# Setting the mean nearest-neighbour distance of Zn3CdTe4 (P-43m) through the share of Te replaced by Se

This section determines, by calculation with Stillinger-Weber in LAMMPS 22 Jul 2025, the share of Te replaced by Se that gives Zn3CdTe4 (P-43m) a mean nearest-neighbour distance of 2.55 Å to within 0.01 Å. At settings other than 0, 25, 50, 75 and 100 %, no runs could be done.

The search begins at 100 %, where the result is 2.48 Å.

The value from the first run is too low, and that run used the extreme setting. Accordingly, the search continues on the one remaining side with 50 %, which gives 2.55 Å.

Since this value satisfies the tolerance, the search terminates after two runs.